Matching a target minimum direct gap within a set of crystals that contain boron

Out of 11 crystals that contain boron, which one has a minimum direct gap of 0.98 eV, to within 0.20 eV? I calculated the candidates one by one with SCAN in VASP. For the structures themselves, a relaxation with PBE was done first, and these calculations start from it. Here is the mean atomic mass of every candidate, which is already available.

```
candidate     structure  mean atomic mass (u)
SrLi8CdB4O12       P2/m                 18.88
BN             wurtzite                 12.41
Y2Al5BN8           P3m1                 27.22
Al2GaBN4             Cm                 23.82
SrSnB2O6            R-3                 32.39
AlB2N3            I-4m2                 15.10
NaBS2               R3m                 24.48
AlBAs2            P-4m2                 46.91
LiBS2               R3m                 20.47
Sc4In2BN7          Imm2                 37.02
Ga2In3BN6          P3m1                 48.23
```

Among crystals that contain boron, the earlier results show a trend: a higher mean atomic mass mostly comes with a smaller minimum direct gap. This tells us where to look.

First up is Y2Al5BN8, and its minimum direct gap is 2.51 eV.

This is too high. Going to a higher mean atomic mass leads to SrSnB2O6, at 32.39 u, which gives 4.67 eV.

SrSnB2O6 does not follow the rule of thumb: its result is further from the target. So other factors besides the mean atomic mass play a role. Since the result is too high, I moved to a crystal with a higher mean atomic mass, namely Ga2In3BN6 (48.23 u), which gives 0.36 eV.

A straight line through the last two results puts the target at a mean atomic mass of about 45.95 u. Of the remaining candidates, AlBAs2 is closest, at 46.91 u, and it gives 0.83 eV.

With this result the crystal counts as a match for 0.98 eV, and no further candidates need to be checked.